Finding the pressure that gives CsBr (CsCl type) a target elastic constant C44

The target is an elastic constant C44 of 35.34 GPa for CsBr (CsCl type), with a tolerance of 1.00 GPa. We vary the pressure and compute each setting with PET-OMAD-S in UPET. Runs are possible only at 0, 2, 4 and 8 GPa, and the search therefore stays within this set.

Starting at 0 GPa, we find 7.95 GPa. The value from the first run is too low. That run used an extreme setting, so the search moves to the one side left open and tries 2 GPa. The result is 15.16 GPa.

A straight line through the last two runs reaches the target at about 7.6 GPa. The nearest available setting is 8 GPa, and it gives 35.25 GPa. This lies within the tolerance, and the search ends after three runs.